An effective electron mass of 1.131 mₑ, within 0.060 mₑ, is the target for a search among 10 crystals of space group Cm that contain oxygen. Each candidate is calculated in turn with r2SCAN in VASP 6.6.1.

Values of minimum direct gap from earlier calculations are available for all candidates. They are given below.

```
candidate     minimum direct gap (eV)
Y2SiGeO7                        5.108
Mg3Zn3Cd2O8                     1.049
Mg2In2CdSiO8                    1.999
LaY2Sc3O9                       3.933
La2SiGeO7                       4.929
MgZn3O4                         1.809
Zr2Si2SO7                       3.588
Sc2SiGeO7                       5.165
MgZn7O8                         1.531
MgZnSi2O6                       2.467
```

The choice is guided by earlier results for crystals of space group Cm that contain oxygen, in which a larger minimum direct gap mostly came with a larger effective electron mass. The effective electron mass of MgZn3O4, taken first, comes out as 0.247 mₑ. With the result too low, LaY2Sc3O9 is calculated next, as its minimum direct gap of 3.933 eV is larger. The value obtained is 1.095 mₑ. This crystal is therefore the one sought, and the search ends after two runs.